FeNi4Ru3 (R-3m): the pressure required for a specified maximum atomic spin moment

The aim was to find the pressure at which the maximum atomic spin moment of FeNi4Ru3 (R-3m) reached 2.63 μB within 0.01 μB. This was determined from RPBE calculations in VASP 6.6.1. The grid of settings comprised 0, 2.5, 5 and 7.5 GPa only.

Starting at 0 GPa, we obtained 2.71 μB. A value that was too high came from the first run, which used an extreme setting. The remaining settings all lay on one side, so 5 GPa was taken next, with a result of 2.63 μB. This lay close enough to the target of 2.63 μB, and the search stopped after two runs.